This search uses PET-OMAD-S in UPET 0.3.1 to find the biaxial strain in the (010) plane at which B5P3N2 (Imm2) reaches a volume per atom of 9.440 Å³ within 0.020 Å³. The available settings are 0, +1, +2 and +3 %. Any answer therefore has to be one of these values.

At 0 %, the starting point, the calculation yields 9.110 Å³. The result so far is too low. Since stretching a crystal usually gives it more volume, the next setting should lie on the side that corrects this, so we ran +2 %, which gave 9.436 Å³. This result meets the target within the tolerance, so we stopped the search at this point.